# Which of the crystals that contain gallium has the required bulk modulus

Exercise: which of 9 crystals that contain gallium has a bulk modulus of 80 GPa, within 2 GPa? The bulk modulus is calculated one candidate at a time with PET-OMAD-S in UPET 0.3.1. Earlier calculations give the following values of mean nearest-neighbour distance for the candidates.

| candidate | mean nearest-neighbour distance (Å) |
|---|---|
| Ga4In2As3P3 (Cm) | 2.425 |
| Ga7As3N4 (R3m) | 2.060 |
| Ga2In5Sb7 (R3m) | 2.751 |
| Ga3Bi2Sb (P3m1) | 2.691 |
| ScGaPd2 (Heusler) | 2.725 |
| Ga5In2As7 (R3m) | 2.475 |
| Al3Ga2In4Sb3As6 (Cm) | 2.542 |
| Ga2CuPS2 (I-4m2) | 2.296 |
| GaAl3As4 (Pm) | 2.455 |

For crystals that contain gallium, earlier results indicate that the bulk modulus is mostly lower where the mean nearest-neighbour distance is larger. The choice of candidates follows this trend.

A first calculation, for Ga2In5Sb7, yields a bulk modulus of 42 GPa.

This is too low, so a crystal with a smaller mean nearest-neighbour distance is tried next: Ga5In2As7, whose mean nearest-neighbour distance is 2.475 Å. It gives 60 GPa.

The result falls short of the target. We therefore choose Ga2CuPS2, whose mean nearest-neighbour distance is smaller (2.296 Å), and obtain 81 GPa.

The condition is satisfied, and the search is complete after three runs.